Among 15 films that contain silicon, I wanted one with an electron affinity of 3.571 eV, to within 0.100 eV. The electron affinity was calculated with PBE in VASP for one candidate at a time.

The table below gives the band gap of each candidate, taken from earlier calculations.

| candidate | crystal structure | film | band gap (eV) |
|---|---|---|---|
| LiSi2N3(110) | Cmc2_1 | 9.2 Å | 3.6 |
| Si3Ge(100) | P2/m | 6.4 Å, H-capped | 1.3 |
| SiGeSn2(11-20) | P3m1 | 6.4 Å, H-capped | 1.5 |
| SiCO4(010) | – | 8 Å, O at the surface | 5.6 |
| SiSe2(110) | I-42d | 10.0 Å | 1.9 |
| SiC(110) | zinc blende | 6.2 Å, H-capped | 2.5 |
| Sc2Si2O7(110) | C2/m | 15.4 Å | 3.9 |
| Cd2SiO4(010) | Pbam | 14.6 Å | 0.5 |
| BaLi2Si(100) | Pmmn | 4.7 Å | 0.1 |
| Si3GeC2(110) | C222_1 | 9.1 Å | 0.5 |
| Si2Sn3O10(001) | – | 8 Å, Si at the surface | 0.4 |
| MgSiO3(001) | Pnma | 7.2 Å | 3.2 |
| Si3Ge5C2(010) | Cm | 7.3 Å | 0.3 |
| Si3Ge2(100) | C2/m | 5.7 Å, H-capped | 1.6 |
| SiGe3(11-20) | P3m1 | 4.0 Å, H-capped | 2.6 |

The choice follows a trend seen earlier among films that contain silicon, where a larger band gap mostly goes with a smaller electron affinity.

First candidate: Si3GeC2(110), with 4.140 eV.

Too high. I moved to Si3Ge(100), whose band gap is larger at 1.3 eV, and got 3.516 eV.

This crystal is the match, and the search is finished after two runs.